### A worked example: number of layers and the electron affinity of SnSe (Pnma)

For SnSe (Pnma), we look for the number of layers that gives an electron affinity of 3.859 eV (within 0.010 eV). Calculations with LDA in GPAW will tell us. A note on structures. These were relaxed with rev-vdW-DF2 before the calculations here. Keep in mind that we cannot pick any setting we like. Runs exist for 1, 2, 3 and 4 layers and nothing else.

We begin with a run at 4 layers. It returns 3.920 eV.

We started at the extreme setting. The value was too high. So we can only move in one direction, and 3 layers comes next. It gives 3.857 eV. This is within the tolerance, and the search ends. In total we made two runs.